Effective hole mass across crystals of three elements: search for a target value

Goal: among 11 crystals of three elements, find one with an effective hole mass of 0.23 mₑ within 0.05 mₑ. Each candidate is calculated in turn with PBE using GPAW.

Each candidate's minimum direct gap, known from earlier calculations, is shown in the table.

| candidate | structure | minimum direct gap (eV) |
|---|---|---|
| Cs4Sb3As3 | Cm | 0.4 |
| Ti3Bi4O12 | C2/m | 2.5 |
| Si3Pb2C5 | C2 | 2.0 |
| Lu2CdS4 | spinel | 1.1 |
| HfSi3O8 | C2/m | 3.4 |
| BiSbTe3 | Pmc2_1 | 0.6 |
| SiSn3O8 | Cmmm | 1.1 |
| Zn5CdS6 | P3m1 | 1.5 |
| Si2GeN4 | R3m | 2.6 |
| NbSbTe5 | Pm | 0.6 |
| LiInTe2 | P-4m2 | 0.8 |

Among crystals of three elements, earlier results show that a larger minimum direct gap mostly goes with a larger effective hole mass, and the choice follows this.

First up: Si2GeN4, with an effective hole mass of 0.86 mₑ.

With the value too high, Zn5CdS6 is tried next for its smaller minimum direct gap of 1.5 eV. Result: 0.57 mₑ.

That is too high, so a crystal with a smaller minimum direct gap is next: LiInTe2, whose minimum direct gap is 0.8 eV. It gives 0.32 mₑ.

Above target, so the search moves to a smaller minimum direct gap: BiSbTe3 at 0.6 eV gives 0.22 mₑ.

The search ends here, after four runs: this crystal meets the target, 0.23 mₑ.